Our aim is a density of 2.429 g/cm³ for MgCN2 (R-3m), within 0.080 g/cm³. The setting to vary is the share of Mg replaced by Zn, and each run is an r2SCAN calculation in the unnamed code. Runs can be done at 0, 33.3, 66.7 and 100 %, but not at any setting in between or beyond.

Our starting point is 100 %, which gives 4.131 g/cm³. Starting at one end of the range gave a value above what we want. From here the search can only go one way, so we try 66.7 %. The result is 3.565 g/cm³.

That moved in the right direction without getting there, so we go on to 0 % and get 2.459 g/cm³. That falls close enough to 2.429 g/cm³, and the search is done.